## Finding a crystal with a required formation energy among crystals that contain copper

The task is to find, among 16 crystals that contain copper, a crystal whose formation energy is -1.86 eV/atom, allowing a deviation of 0.07 eV/atom. We calculate the candidates one after another with PBE in VASP 6.6.1.

We start from earlier calculations, which provide the mean nearest-neighbour distance of each candidate. The following table summarizes them.

| candidate | structure | mean nearest-neighbour distance (Å) |
|---|---|---|
| ScGaCu2O4 | P312 | 1.9130 |
| Li4FeCuO4 | P2/m | 1.9443 |
| AlCu2Ag | Cmmm | 2.6522 |
| YCuTeO | P3m1 | 2.2530 |
| Zn3Cu | P6_3/mmc | 2.6418 |
| Al2CuRh | P4mm | 2.5353 |
| AlCuRh | Fmmm | 2.5172 |
| Cu2PBr | R3m | 2.2813 |
| Co3Ni3Cu2 | P4mm | 2.4868 |
| Cu2SiSnO4 | P-3m1 | 1.9456 |
| Ti3Al2Cu | P2/m | 2.7132 |
| AlCuAg | Imm2 | 2.6239 |
| AlNiCuAu | F-43m | 2.6135 |
| VCu3Se3S | R3m | 2.2997 |
| CeZnCu | Imm2 | 2.7581 |
| ZnAlCuAs2 | Pmmm | 2.5605 |

Earlier results for crystals that contain copper show that those with a larger mean nearest-neighbour distance mostly have a higher formation energy. We use this trend to guide our choice.

Our starting candidate is Co3Ni3Cu2, whose formation energy is found to be 0.09 eV/atom. The result lies above the target. We therefore turn to ScGaCu2O4, which has a smaller mean nearest-neighbour distance of 1.9130 Å, and obtain -1.82 eV/atom. This crystal meets the target within the tolerance, which concludes the search.